This section records a search among 13 films with (111) faces for one with a surface energy of 1.24 J/m², with a tolerance of 0.10 J/m². Candidates are calculated one after another with PET-OMat-S using UPET. The table below gives the mean nearest-neighbour distance of each candidate, taken from earlier calculations.

<table>
<tr><th>candidate</th><th>crystal structure</th><th>film</th><th>mean nearest-neighbour distance (Å)</th></tr>
<tr><td>SrF2(111)</td><td>fluorite</td><td>13.5 Å</td><td>2.5225</td></tr>
<tr><td>Ni3Cu(111)</td><td>Cu3Au type</td><td>6.0 Å</td><td>2.4666</td></tr>
<tr><td>PbF2(111)</td><td>fluorite</td><td>10.2 Å</td><td>2.5221</td></tr>
<tr><td>Fe(111)</td><td>fcc</td><td>11.8 Å</td><td>2.4442</td></tr>
<tr><td>Al3Co(111)</td><td>Cu3Au type</td><td>10.9 Å</td><td>2.5738</td></tr>
<tr><td>YB6(111)</td><td>Pm-3m</td><td>7.0 Å</td><td>1.7931</td></tr>
<tr><td>Co(111)</td><td>fcc</td><td>8.0 Å</td><td>2.4364</td></tr>
<tr><td>Cr(111)</td><td>bcc</td><td>5.7 Å</td><td>2.3811</td></tr>
<tr><td>NiW3(111)</td><td>Cu3Au type</td><td>6.7 Å</td><td>2.7042</td></tr>
<tr><td>K2PtBr6(111)</td><td>Fm-3m</td><td>18.3 Å</td><td>2.7484</td></tr>
<tr><td>Th3Na(111)</td><td>Cu3Au type</td><td>8.6 Å</td><td>3.4574</td></tr>
<tr><td>CdPt3(111)</td><td>Cu3Au type</td><td>4.6 Å</td><td>2.7625</td></tr>
<tr><td>Pd(111)</td><td>fcc</td><td>8.9 Å</td><td>2.7786</td></tr>
</table>

For films with (111) faces, previous results indicate that the mean nearest-neighbour distance and the surface energy tend to move in opposite directions, a larger mean nearest-neighbour distance mostly accompanying a lower surface energy. The next candidate is chosen with this in mind.

The first calculation, for NiW3(111), yields 2.76 J/m². Since the result exceeds the target, Th3Na(111) is chosen next for its larger mean nearest-neighbour distance of 3.4574 Å. Its value is 0.76 J/m². This is too low, so the next candidate has a smaller mean nearest-neighbour distance: Pd(111), with 2.7786 Å. It gives 1.27 J/m². Being within the tolerance, this crystal satisfies the search, and no further candidates are examined.